**Screening of crystals of space group P3m1 by transverse speed of sound**

A crystal with a transverse speed of sound of 2.24 km/s (tolerance 0.08 km/s) is sought among 12 crystals of space group P3m1. Each candidate is calculated in turn, using PET-OMat-S+D3(BJ) in UPET.

Values of mean nearest-neighbour distance for the candidates are known from earlier calculations and are given in the following table.

```
candidate      mean nearest-neighbour distance (Å)
YScGaN3                                      2.245
Al3SbAs2                                     2.488
CdZnS2                                       2.384
Mg3TeSeS                                     2.550
AlGa2In3Sb6                                  2.718
ZnCdSe2                                      2.505
YScInN3                                      2.313
CdHgS2                                       2.547
Ga2InP3                                      2.384
Hg4Te3Se                                     2.777
Ga4In4Sb4As3P                                2.534
Zn3HgTe4                                     2.661
```

In earlier results for crystals of space group P3m1, the transverse speed of sound is mostly lower where the mean nearest-neighbour distance is larger. This was taken as a guide for the search among crystals of space group P3m1. The search begins with Ga2InP3, which gives 3.02 km/s. Too high. Next is Ga4In4Sb4As3P, whose mean nearest-neighbour distance is larger (2.534 Å). Result: 2.19 km/s. This result meets the target of 2.24 km/s, so the crystal sought has been found, after two runs.